This search goes through 12 crystals of four elements, calculating the effective hole mass of each in turn with r2SCAN+D4 in VASP, until one reaches 0.73 mₑ within 0.05 mₑ. Each candidate's band gap, known from earlier calculations, is shown in the table.

```
candidate	structure	band gap (eV)
Zn3Bi2S2Cl8	C2/m	3.038
Bi2SeSCl2	Pmc2_1	2.128
Hg3Bi2S2Cl8	C2/m	3.371
Mg3Bi2S2Cl8	C2/m	2.254
Al5GaAs5P	Cm	1.719
Sb2TeSeS	Pm	0.626
Al4TeSeS2	P3m1	0.783
Al2GaAs2P	Imm2	1.774
InSb2BrO4	P4/mmm	1.231
Al2GaInSb4	P-4m2	0.807
In4TeSeS2	P3m1	0.664
MgCd2Te2Se	Cm	1.575
```

Among crystals of four elements, earlier results show that a larger band gap mostly goes with a larger effective hole mass, and the choice follows this.

First up: Al4TeSeS2, with an effective hole mass of 0.31 mₑ.

That is too low, so a crystal with a larger band gap is next: InSb2BrO4, whose band gap is 1.231 eV. It gives 0.73 mₑ.

This crystal is the one sought, matching 0.73 mₑ. The search ends after two runs.